Using PET-OMat-S in UPET, we search for the pressure at which the lattice parameter a of AlFeO3 (R32) equals 4.966 Å within 0.002 Å. At present, runs can be done only at 0, 2, 4 and 6 GPa.

The first result, at 0 GPa, is 4.979 Å. So far the result is too high, and pressure usually shortens the lattice parameters. The search therefore moves to 4 GPa, giving 4.951 Å. A straight line through the last two results meets the target at about 1.9 GPa, so we run at the nearest available setting, 2 GPa, and get 4.965 Å. The run at 2 GPa gives 4.965 Å, which meets the target. The search ends after three runs.